In this example we ask which of 11 crystals with the zinc-blende structure has a band gap of 2.0 eV, within 0.1 eV. The band gap is calculated for one candidate at a time, using rSCAN in GPAW 26.7.0. It should be mentioned that the crystal structures were taken from an earlier relaxation with PBE.

The table below gives the mean atomic mass of each candidate, which is known in advance.

| candidate | mean atomic mass (u) |
|---|---|
| TiC | 30 |
| AlSb | 74 |
| GeSn | 96 |
| SiC | 20 |
| NbC | 52 |
| BP | 21 |
| SnC | 65 |
| TiGe | 60 |
| AlP | 29 |
| InAs | 95 |
| AlAs | 51 |

Earlier results for crystals with the zinc-blende structure show that those with a higher mean atomic mass mostly have a smaller band gap. We use this trend to guide our choice.

A first calculation is made for GeSn. The result is 0.0 eV. The result lies below the target. We therefore turn to AlP, which has a lower mean atomic mass of 29 u, and obtain 2.0 eV. Its value matches the target of 2.0 eV within the tolerance, so this crystal is the one we sought.